Setting biaxial strain in the (0001) plane to obtain a target mean nearest-neighbour distance for C (P6_3/mmc)

Runs with optB88-vdW in SIESTA 5.4.2 were made to find the biaxial strain in the (0001) plane at which C (P6_3/mmc) had a mean nearest-neighbour distance of 1.457 Å, within 0.001 Å. Only the settings -1, -0.5, 0, +0.5 and +1 % were available for the runs.

Starting at 0 %, the calculated value was 1.443 Å.

The run left the value too low. As stretching a crystal usually moves its atoms apart, the setting was moved to +0.5 %, and the result was 1.450 Å.

From the last two runs, a linear estimate placed the target near +1.00 %. The nearest available setting, +1 %, gave 1.457 Å.

This met the tolerance, and no further runs were needed. In total, three runs were made.